This section looks for a substitution energy of 0.428 eV, within 0.050 eV, among 12 aluminium-doped crystals that contain tin. We compute the substitution energy of each candidate separately, with PET-OMAD-S in UPET.

The following table lists the change in volume per atom of the candidates. All values come from earlier calculations.

| candidate | crystal structure | defect | change in volume (%) |
|---|---|---|---|
| Ca3Rh4Sn13 | Pm-3n | Al-doped, cell of 40 atoms | -0.5 |
| Si7SnC8 | F-43m | Al-doped, cell of 32 atoms | 0.9 |
| SiSn | P3m1 | Al-doped, cell of 24 atoms | 0.6 |
| Si5Ge7Sn2 | R3m | Al-doped, cell of 42 atoms | 0.4 |
| Si4Ge2SnC3 | R3m | Al-doped, cell of 30 atoms | -0.1 |
| Au5Sn | R32 | Al-doped, cell of 24 atoms | -1.6 |
| Si3Sn | R-3m | Al-doped, cell of 32 atoms | -1.1 |
| CdCu2SnSe4 | I-42m | Al-doped, cell of 32 atoms | -1.8 |
| Si5Sn | P3m1 | Al-doped, cell of 36 atoms | 0.3 |
| NbSnS2 | P6_3/mmc | Al-doped, cell of 32 atoms | -1.6 |
| PtSn2 | fluorite | Al-doped, cell of 24 atoms | -1.6 |
| NiCuAgSn | F-43m | Al-doped, cell of 32 atoms | -1.3 |

The choice follows a trend seen in earlier results for aluminium-doped crystals that contain tin. Those with a larger change in volume per atom mostly have a higher substitution energy.

For Al-doped CdCu2SnSe4, the first candidate, the substitution energy is -1.136 eV. Too low. The next candidate should have a larger change in volume per atom. Al-doped Si7SnC8, at 0.9 %, gives 1.094 eV. A straight line through the last two results puts the target at a change in volume per atom of about 0.1 %. Of the crystals left, Al-doped Si5Sn comes nearest, with 0.3 %. It gives 0.430 eV. The crystal matches the target within the tolerance. The search ends.